Here the goal is a density of 7.61 g/cm³ for NaTaN2 (R-3m), to within 0.03 g/cm³, by adjusting the biaxial strain in the (0001) plane. I did the calculations with PBEsol in VASP 6.6.1. My runs are limited to 0, +1.5, +3 and +4.5 %, with nothing in between.

My first run was at 0 %, which gives 8.15 g/cm³. The result so far is too high, and stretching a crystal usually lowers its density. That points to +1.5 %, and the run there gave 7.95 g/cm³. Linearly, the last two runs point to about +4.0 %. I used +4.5 %, the nearest available setting, which comes out at 7.59 g/cm³. This one is on target: +4.5 % gives 7.59 g/cm³. In total I needed three runs.

Here are all the runs I just described, in the order I made them:

| strain (%) | density (g/cm³) |
|---|---|
| 0 | 8.15 |
| 1.5 | 7.95 |
| 4.5 | 7.59 |